**Screening of films that contain phosphorus for a given electron affinity**

We sought the crystal among 11 films that contain phosphorus whose electron affinity is 3.866 eV, within 0.040 eV. The electron affinity was calculated for one candidate at a time with PBE+D3 in SIESTA. Before these calculations, the structures were relaxed with PBE, which is a different method. Previous calculations give the band gap of all candidates. They are summarised in the table that follows.

| candidate | crystal structure | film | band gap (eV) |
|---|---|---|---|
| Al2AsP(11-20) | P3m1 | 5.9 Å | 1.11 |
| AlGa4P5(100) | I-4 | 17.4 Å | 1.19 |
| InBSbP(11-20) | P3m1 | 7.9 Å | 0.86 |
| Al2GaP3(100) | I-4m2 | 3.9 Å | 2.25 |
| GaInAsP(11-20) | P3m1 | 6.2 Å | 1.11 |
| AlIn4P5(100) | Imm2 | 4.1 Å | 1.98 |
| GaP(110) | zinc blende | 7.8 Å | 1.29 |
| GaAlP2(010) | Pmc2_1 | 20.2 Å | 1.37 |
| Al3As2P(11-20) | P3m1 | 6.0 Å | 0.31 |
| ZnGeP2(110) | I-42d | 7.8 Å | 0.72 |
| AlInP2(11-20) | R3m | 4.0 Å | 2.14 |

For films that contain phosphorus, earlier results indicate that the electron affinity is mostly smaller where the band gap is larger. The choice of candidates follows this trend.

For the first candidate, ZnGeP2(110), the electron affinity came out as 4.581 eV. With the result above the target, we turned to GaAlP2(010), whose band gap of 1.37 eV is larger. It yielded 3.955 eV. To lower the result, the next candidate needed a larger band gap. AlIn4P5(100), with 1.98 eV, gave 3.502 eV. After three runs, no candidate met the search criterion. The values obtained, together with the selection rule, place the band gap of the sought crystal between 1.37 eV and 1.98 eV. No remaining untested crystal has a band gap in that range. The nearest value, 3.955 eV, was obtained for GaAlP2(010).